For Ca4Cu2PbBi (R-3m), the task is to tune the biaxial strain in the (0001) plane until the density is 5.89 g/cm³, within 0.01 g/cm³. Each setting is calculated with PET-OMAD-S in UPET. The calculations can be done at -2.25, -1.5, -0.75 and 0 % and at no other settings.

Our first calculation was done at 0 %. It gives 5.76 g/cm³. Our current value was too low. Physics helps here: stretching a crystal usually lowers its density. That fixes the side of the next setting, -1.5 %, and the run there gave 5.86 g/cm³. A linear estimate from the two most recent runs gives about -1.95 %. The nearest available setting is -2.25 %, which yields 5.89 g/cm³. The value is within the tolerance, and we stopped the search at this point, after three runs in total.

All runs mentioned above appear in the table below, in the same order in which they were made.

| strain (%) | density (g/cm³) |
|---|---|
| 0 | 5.76 |
| -1.5 | 5.86 |
| -2.25 | 5.89 |